Sought: a crystal among 14 crystals that contain germanium with a mean nearest-neighbour distance of 2.957 Å, to within 0.050 Å. Calculations use optB88-vdW in CP2K 2026.2, one candidate after another. The table gives the mean atomic mass, already known, for every candidate.

```
candidate    structure  mean atomic mass (u)
Ge2TeSe           R-3m                 87.96
Si2GeO6           C222                 24.98
GeSn2C           P-4m2                 80.52
Sc2GeTe2Se2       Imm2                 82.24
Si3Ge3N8           P-6                 29.59
GeSb2Te3Se         R3m                111.13
Ga2Ge2Te5        P-3m1                102.52
Ti3NbGe2          I4mm                 63.63
SiGe              Imm2                 50.36
Si3GeO8           C2/m                 23.74
SiGe7C8           P3m1                 39.54
SnGeSiC           P3m1                 57.86
Si4Ge5Sn            Cm                 59.42
GeSiC2             R3m                 31.18
```

The choice rests on earlier results for crystals that contain germanium, in which a higher mean atomic mass mostly comes with a larger mean nearest-neighbour distance.

The first calculation, for Ga2Ge2Te5, gives 2.882 Å. That is too low, so a crystal with a higher mean atomic mass comes next: GeSb2Te3Se, with 111.13 u. It gives 2.982 Å. This crystal is the one that was looked for, so the search ends here.